**Finding the thickness of a film with (111) faces that gives PdRu3 (Cu3Au type) a target mean nearest-neighbour distance**

For PdRu3 (Cu3Au type), I want the thickness of a film with (111) faces that puts the mean nearest-neighbour distance at 2.6469 Å, within 0.0030 Å. The runs use MACE-MPA-0 in MACE 0.3.16. The available settings are 4.4, 8.7, 13.1 and 17.5 Å, and I have no runs between them.

Starting at 13.1 Å, I get 2.6354 Å. The value is too low. With only one run the direction is unknown, so I try 4.4 Å next, which gives 2.5914 Å. Since the last step led away from the target, I switch to 17.5 Å on the other side and obtain 2.6485 Å. The target is met at 17.5 Å, with 2.6485 Å, after three runs.